### Identification of a crystal with a given mean nearest-neighbour distance among crystals of space group Cmmm that contain oxygen

Calculations with SevenNet-0 in SevenNet are made, one candidate after another, to find which of 10 crystals of space group Cmmm that contain oxygen reaches a mean nearest-neighbour distance of 2.01 Å within 0.03 Å.

The candidates, together with their known mean atomic mass, are as follows:

| candidate | mean atomic mass (u) |
|---|---|
| TiTaO4 | 48.80 |
| TiCrO4 | 27.31 |
| VGeO4 | 31.26 |
| La2Al3BiO9 | 47.45 |
| Pb2Br2O | 118.04 |
| TiIrO4 | 50.68 |
| HfTi2VO8 | 37.76 |
| HfTiSi2O8 | 34.21 |
| Bi4TeSeO4 | 110.65 |
| Hf3GeO8 | 61.34 |

The selection is guided by a trend found earlier for crystals of space group Cmmm that contain oxygen: those with a higher mean atomic mass tend to have a larger mean nearest-neighbour distance.

Starting with HfTiSi2O8, one obtains a mean nearest-neighbour distance of 1.84 Å. The value lies below the target. The search therefore turns to TiIrO4, whose mean atomic mass of 50.68 u is higher, and obtains 1.99 Å. The search thus ends with this crystal, whose value matches the target of 2.01 Å within the tolerance.